I ask which of 9 crystals of space group P6/mmm has a density of 2.98 g/cm³, within 0.40 g/cm³, and calculate the density for one candidate at a time with PBEsol+D3(BJ) in VASP. I list the candidates with their mean atomic mass, which is known in advance.

```
candidate  mean atomic mass (u)
Hf                       178.49
SiTe                      77.84
ZrB2                      37.61
Ge                        72.63
La2O3                     65.16
Mo                        95.95
TaN                       97.48
NbB2                      38.18
MgB2                      15.31
```

Among crystals of space group P6/mmm, a higher mean atomic mass has mostly gone with a higher density in earlier results. I let this guide which candidate to try.

1. Beginning with SiTe, I get 5.79 g/cm³.
2. Too high. I therefore pick ZrB2, whose mean atomic mass is lower at 37.61 u, and obtain 6.34 g/cm³.
3. This goes against the rule: ZrB2 lies further from the target than before. So mean atomic mass alone does not settle the matter, and I continue. Since the result lies above the target, I choose a candidate with a lower mean atomic mass. It is MgB2 (15.31 u), and the result is 2.76 g/cm³.

With this result the crystal matches the target, and I stop.